## Selecting a crystal with a set minimum optical phonon frequency from crystals of two elements

The search covers 15 crystals of two elements and looks for a minimum optical phonon frequency of 169.0 cm⁻¹ within 7.0 cm⁻¹. Each candidate is calculated in turn with SevenNet-0 in SevenNet. The volume per atom of every candidate is known from earlier calculations and is listed below.

| candidate | volume per atom (Å³) |
|---|---|
| NbW3 (P4/mmm) | 16.581 |
| V3Ru (Fm-3m) | 13.428 |
| Zn2Al5 (C2/m) | 16.206 |
| Al2O3 (R3m) | 9.279 |
| Ge11Sn (P3m1) | 24.849 |
| Sc2Se3 (Pnma) | 21.432 |
| FePt (P4/mmm) | 14.052 |
| FePd (R-3m) | 13.811 |
| TaHg3 (Cu3Au type) | 20.788 |
| MnNi3 (Cu3Au type) | 11.268 |
| VS (NiAs type) | 13.293 |
| Nb2W (Fmmm) | 17.715 |
| GaPt3 (Cu3Au type) | 15.363 |
| TiS (NiAs type) | 14.914 |
| Ge3C5 (P-43m) | 10.236 |

Within crystals of two elements, candidates with a larger volume per atom have mostly shown a lower minimum optical phonon frequency in earlier results, which directs the selection. The first candidate is Sc2Se3, with a minimum optical phonon frequency of 33.9 cm⁻¹. Next, with a smaller volume per atom: VS (13.293 Å³), giving 170.0 cm⁻¹. This crystal is the match, found after two runs.